For Cs4Ge3S3 (Fmm2), the pressure giving a volume per atom of 33.8 Å³, to within 0.2 Å³, was sought through a series of calculations with CHGNet 0.3.0 in the chgnet package. Calculations could be carried out only at 0, 0.5, 1 and 1.5 GPa.

The first run, at 0 GPa, gave 36.6 Å³. 1 GPa was tried next and gave 33.7 Å³. It had been chosen because the value was too high and because pressure lowers the volume per atom. With this value inside the tolerance, the search was complete after two runs.